This search runs through 14 crystals of three elements one at a time, calculating the formation energy with MACE-MPA-0 in MACE 0.3.16, until one gives -2.576 eV/atom within 0.090 eV/atom.

From earlier calculations, the mean nearest-neighbour distance is known for each candidate. The values are:

```
candidate           mean nearest-neighbour distance (Å)
Hg3SiO5 (P4/nmm)                                   1.95
VCrAs2 (P-3m1)                                     2.51
GeSn3O8 (Immm)                                     1.99
MgZrN2 (P3m1)                                      2.11
Zr3C2N (P6_322)                                    2.33
CoIr2Si6 (P-3m1)                                   2.38
MnCd2Rh (Heusler)                                  2.82
Ti2SN2 (Cmc2_1)                                    1.98
KNbSe3 (R3m)                                       2.67
CoPtSi4 (I4_1/amd)                                 2.37
CdPbSe2 (P3m1)                                     2.77
CaTiO3 (Pnma)                                      2.05
ZrGeO4 (C2/m)                                      1.86
Ta5V3N8 (Amm2)                                     2.14
```

Among crystals of three elements, a larger mean nearest-neighbour distance has mostly gone with a higher formation energy in earlier results. The search uses this as a guide.

1. The first candidate is MgZrN2. Its formation energy comes out as -1.305 eV/atom.
2. The result exceeds the target. Next comes ZrGeO4, whose mean nearest-neighbour distance is smaller at 1.86 Å. Result: -2.593 eV/atom.

With this result inside the tolerance, the crystal is identified and the search is complete after two runs.